Among 9 films that contain lead, one with an ionisation energy of 4.44 eV within 0.08 eV is searched for. Each candidate is calculated in turn with revTPSS using VASP 6.6.1. The calculations were based on structures previously relaxed with PBEsol. Earlier calculations give the following values of band gap for the candidates.

| candidate | crystal structure | film | band gap (eV) |
|---|---|---|---|
| SnPbSe2(11-20) | R-3m | 4.3 Å | 1.4 |
| SnPbSeS(11-20) | R3m | 8.4 Å | 1.0 |
| GePbSeS(100) | Pmn2_1 | 8.1 Å | 1.0 |
| PbBr2(100) | rutile | 17.6 Å | 2.8 |
| Pb5SeS4(010) | Immm | 11.9 Å | 1.2 |
| CsPbBr3(010) | Pnma | 4.5 Å | 4.1 |
| PbS(11-20) | NiAs type | 12.2 Å | 0.7 |
| BaPbTe2(110) | – | 10 Å, Pb at the surface | 0.9 |
| Pb2TeSe(11-20) | R-3m | 4.4 Å | 1.4 |

For films that contain lead, earlier calculations indicate that the ionisation energy is mostly higher where the band gap is larger. Candidates are selected with this in mind. For SnPbSe2(11-20), the first candidate, the ionisation energy comes out as 4.67 eV. The result is too high. Pb5SeS4(010), whose band gap is smaller at 1.2 eV, follows and gives 4.38 eV. The search among the crystals ends here, since this one fulfils the condition.